The strain along [001] under uniaxial stress is sought at which MgAl2O4 (spinel) has a mean nearest-neighbour distance of 1.905 Å, within 0.001 Å, using calculations with PBEsol in VASP 6.6.1. Calculations are available only at -3, -2, -1 and 0 %.

Starting at 0 %, the result is 1.926 Å. It is known that stretching a crystal usually moves its atoms apart. As the current value is too high, the next run uses -1 % and gives 1.919 Å.

By a linear estimate from the last two runs, the target lies at about -3.0 %. The nearest setting, -3 %, yields 1.905 Å. This lies within the tolerance, and the search ends after three runs.